This section searches 14 crystals that contain copper for one whose minimum direct gap is 3.8 eV, within 0.1 eV. Each candidate is calculated separately with HSE06 in VASP.

For each candidate, the volume per atom has been determined in earlier calculations:

```
candidate	volume per atom (Å³)
Cu3P (ReO3 type)	21.28
CdCuAgSiTe4 (I-4)	29.93
CuScO2 (R-3m)	12.87
CuInS2 (I-42d)	21.49
Cu2HgSiTe3S (Cm)	25.89
CuAg5As2S8 (C2)	22.13
GaCuO2 (R-3m)	11.04
ScCuSe2 (I-42d)	24.65
CuCSN (P6_3mc)	17.91
In2Cu2TeS3 (C2)	23.65
LaCuO2 (P6_3/mmc)	18.08
GaCuTe2 (I-42d)	27.63
CuBSe2 (I-42d)	16.96
ScCuSe2 (R-3m)	25.32
```

Previous results for crystals that contain copper show volume per atom and minimum direct gap varying in opposite directions in most cases, those with a larger volume per atom having a smaller minimum direct gap. This was used to direct the search. The first candidate is CuCSN, with a calculated minimum direct gap of 3.6 eV. This result is too low, so a crystal with a smaller volume per atom is taken next: CuBSe2, with 16.96 Å³. It gives 2.4 eV. The calculation for CuBSe2 moved the result away from the target, in contradiction to the rule of thumb. The volume per atom alone does not decide the outcome, and further candidates are calculated. To raise the result, a candidate with a smaller volume per atom is selected: GaCuO2 (11.04 Å³), giving 3.8 eV. Its value lies within the tolerance, and it is thus the crystal sought.